Task: find the share of Ge replaced by Si at which the mean nearest-neighbour distance of ZnGeCS (P3m1) reaches 2.0393 Å, within 0.0020 Å. Calculations with PBEsol in VASP answer this. The available settings are limited to 0, 33.3, 66.7 and 100 %. No other values can be run.

At 33.3 %, the result is 2.0474 Å. Above target, direction unknown. Next run at 0 %: 2.0810 Å. The last step went the wrong way. The next run, on the other side at 66.7 %, gives 2.0387 Å. That meets the target within the tolerance. The search stops here after three runs. The interpolated setting for exactly 2.0393 Å is about 64.4 %.